# Worked example: finding the pressure at which BAs (zinc blende) reaches a chosen volume per atom

The task: find the pressure at which BAs (zinc blende) has a volume per atom of 12.7 Å³, give or take 0.1 Å³. Each trial is a GFN1-xTB calculation run in tblite. Keep in mind that results can be obtained for 0, 2.5, 5 and 10 GPa only, so those are the settings we can check.

As a starting point we take 10 GPa, which gives 12.4 Å³. So far the result is too low. Here it helps that pressure lowers the volume per atom. Following that, we move to 5 GPa, which gives 12.7 Å³. This meets the target of 12.7 Å³ within the tolerance, which took two runs in all.